# Finding a crystal with a given effective hole mass among crystals that contain calcium

The goal is an effective hole mass of 0.60 mₑ, within 0.10 mₑ, among 13 crystals that contain calcium. Each candidate is calculated in turn, using r2SCAN in VASP.

The table below lists the band gap for each candidate, as known from earlier calculations.

| candidate | structure | band gap (eV) |
|---|---|---|
| CaAlSbO | P6_3mc | 1.71 |
| CaMg2N2 | P-3m1 | 2.76 |
| CaPbP2 | I-42d | 1.03 |
| SrCa2Se3 | P-3m1 | 2.54 |
| SrCaHf2O6 | I-42m | 4.81 |
| Ca2MgO3 | P-3m1 | 4.56 |
| CaHfMoO6 | P312 | 2.98 |
| RbCa4AsO3 | P-6m2 | 1.71 |
| CaYCu3S4 | P-43m | 1.58 |
| BaSrCa2Sb2O | I4mm | 0.98 |
| CaSbAsO6 | P312 | 3.84 |
| SrCaZr2O6 | Cmmm | 3.82 |
| Ca4CI4 | I4/mmm | 0.34 |

Guiding the search is a trend seen earlier in crystals that contain calcium, whose members with a larger band gap mostly show a larger effective hole mass.

First up is CaAlSbO: 0.30 mₑ. With the result too low, we turn to SrCa2Se3, which has a larger band gap (2.54 eV). Result: 0.44 mₑ. The linear estimate from the last two results is a band gap of about 3.49 eV. SrCaZr2O6, with 3.82 eV, is nearest among those left and gives 1.27 mₑ. A straight line through the last two results puts the target at a band gap of about 2.79 eV. Of the candidates left, CaMg2N2 comes nearest with 2.76 eV, and it gives 0.58 mₑ. This crystal is the one sought, so the search ends after four runs.